This search looks for the share of Pd replaced by Ni at which the density of La2Zn3Pd4Ge3 (P6/mmm) comes to 7.808 g/cm³, to within 0.030 g/cm³. PET-OMat-S calculations, run in UPET. The grid of settings is fixed at 0, 25, 50, 75 and 100 %, so every run has to use one of these.

The starting run, at 100 %, yields 7.667 g/cm³. Run one sat at the edge of the available settings and came out too low. With one side left to search, 75 % is next. Result: 7.794 g/cm³. Close enough to the target of 7.808 g/cm³. Search finished.